The aim is to find the strain along [11-20] under uniaxial stress at which the volume per atom of CoAg (WC type) reaches 14.608 Å³, within 0.010 Å³. This is determined with MACE-MPA-0 calculations in MACE. Runs are available at -3, -2, -1 and 0 % and at no intermediate or further settings.

The run at 0 % is the first and gives 14.728 Å³. The result so far is too high. Since stretching a crystal usually gives it more volume, the next run used -1 %, which gave 14.684 Å³. A linear estimate from the last two results gives about -2.7 %. The closest setting that can be used is -3 %, and it gives 14.587 Å³. The next setting, -2 %, lies between -3 % and -1 %, where the results are on either side of the target. It gives 14.637 Å³. The search ends without a setting that fits. Between -3 % and -2 %, two neighbouring settings, the result passes 14.608 Å³, yet neither is close enough. The best is -3 % at 14.587 Å³. Interpolating linearly gives about -2.6 % for the target.

The runs described above are listed in the following table in order of execution.

| strain (%) | volume per atom (Å³) |
|---|---|
| 0 | 14.728 |
| -1 | 14.684 |
| -3 | 14.587 |
| -2 | 14.637 |